**Worked solution: matching the mean nearest-neighbour distance of Cd4Te3Se (R3m) by choice of biaxial strain in the (10-10) plane**

I search for the biaxial strain in the (10-10) plane at which the mean nearest-neighbour distance of Cd4Te3Se (R3m) comes to 2.750 Å, accepting a deviation of 0.001 Å. Each run is a PBEsol calculation in VASP. Only the following settings can be computed: 0, +1, +2 and +3 %.

At 0 % I obtain 2.744 Å. +2 % is the next setting I try, because the value is too low and stretching a crystal usually moves its atoms apart. It yields 2.756 Å. The straight line through the last two runs crosses the target at about +1.0 %. I therefore calculate at +1 %, the nearest setting, which yields 2.750 Å. That is close enough to the target of 2.750 Å, and I stop.